Target: a density of states near the Fermi level of 1.29 states/eV per atom ± 0.03 states/eV per atom, among 14 crystals that contain zirconium. Each density of states near the Fermi level is calculated individually with revPBE in SIESTA.

Previous calculations provide the volume per atom of every candidate, as listed below.

```
candidate     structure  volume per atom (Å³)
ZrHfCN               Cm                12.553
ZrNiSi2          P4/mmm                14.805
ZrTi3Si2Ge2          Pm                16.694
Ba2ZrNbO6        P4/mmm                14.867
Zr5C2N3            C2/m                12.687
Zr3Cu        Cu3Au type                20.466
ZrCo2Si2         I4/mmm                13.793
ZrTaGe2            R-3m                19.718
ZrTiSi4            Amm2                15.849
ZrTi2TaN4          P4mm                10.768
ZrHfTi2N4          P4mm                11.104
ZrC           rock salt                13.212
ZrV3Si2Ge2           Pm                15.533
Zr2ZnPt            P4mm                19.057
```

In earlier results for crystals that contain zirconium, the density of states near the Fermi level is mostly higher where the volume per atom is larger. The search relies on this within these crystals. We start with ZrCo2Si2. Its density of states near the Fermi level comes out as 0.55 states/eV per atom. Too low. The next candidate, Zr3Cu, has a larger volume per atom of 20.466 Å³ and gives 1.30 states/eV per atom. The search therefore ends here, with this crystal as the one sought.